The task for LaYAl2O6 (R32) is to find the biaxial strain in the (0001) plane that brings its strain normal to the plane to -0.6 %, within 0.1 %, using PBE calculations in CP2K. Of all possible settings, only -2.4, -1.2, +1.2 and +2.4 % can be used in a run.

A first run is made at -1.2 % and gives 0.5 %. Because a crystal that is stretched in a plane usually gets thinner across it, a value that is too high means stepping toward +2.4 %. Result: -1.0 %.

From the last two runs, a linear estimate gives roughly +1.4 %. The closest setting that can be run is +1.2 %, and it yields -0.5 %. Close enough to -0.6 %. Done after three runs.